## Target mean nearest-neighbour distance for Sr2HfTiO6 (P4/mmm): search over biaxial strain in the (001) plane

Calculations with PBEsol in VASP are used to determine the biaxial strain in the (001) plane at which the mean nearest-neighbour distance of Sr2HfTiO6 (P4/mmm) equals 2.1484 Å, within 0.0020 Å. Calculations are available only at the following settings: -2, -1, 0, +1 and +2 %.

The first run, at 0 %, gives 2.1373 Å. It is known that stretching a crystal usually moves its atoms apart. As the value was too low, the search moved to +1 %, and the result was 2.1486 Å. With 2.1486 Å at +1 %, the target of 2.1484 Å is met. In total, two runs were made.